A search over the pressure for the lattice parameter c of Ta2Nb3N5 (C2/m)

Using AM05 as run in SIESTA 5.4.2, calculations are performed for Ta2Nb3N5 (C2/m) at several values of the pressure until its lattice parameter c lies within 0.0040 Å of 7.6718 Å. It should be kept in mind that the runs are restricted to the settings 0, 2, 4 and 8 GPa.

The initial run is made at 0 GPa and gives 7.6924 Å.

Pressure usually shortens the lattice parameters, as is known from physics. With the current value too high, this fixes the side on which the next setting lies, and 2 GPa was therefore run. Its result was 7.6717 Å.

This is within the tolerance, and the search ends here after two runs.